Among 11 crystals of space group P-6m2 that contain nitrogen, we look for an elastic constant C33 of 648.94 GPa with a tolerance of 10.00 GPa. The elastic constant C33 of each candidate is calculated with r2SCAN in the unnamed plane-wave code, one at a time.

The following table gives the formation energy of the candidates, taken from earlier calculations.

| candidate | formation energy (eV/atom) |
|---|---|
| Ta2VN3 | −1.292 |
| YAlN2 | −1.225 |
| CrMoCN | −0.228 |
| ZrTaN2 | −1.559 |
| HfNb2VN4 | −1.357 |
| HfNb2WN4 | −1.086 |
| VW2N3 | −0.603 |
| VWN2 | −0.834 |
| ZrHfNb2N4 | −1.557 |
| ZrHf3N4 | −1.877 |
| ZrNb3N4 | −1.438 |

To decide which candidate to try, we use what is known about crystals of space group P-6m2 that contain nitrogen. Earlier results show that those with a higher formation energy mostly have a higher elastic constant C33. We start with VW2N3, which gives 795.44 GPa. The result is above the target. The next choice is a crystal with a lower formation energy: VWN2, at −0.834 eV/atom. It gives 834.62 GPa. Against the expected tendency, VWN2 moved the result away from the target. The formation energy alone does not determine the outcome. The search goes on. To lower the result, we choose a lower formation energy. The candidate HfNb2VN4 (−1.357 eV/atom) gives 655.04 GPa. The value is within the tolerance. This crystal is therefore the one sought, and the search ends after three runs.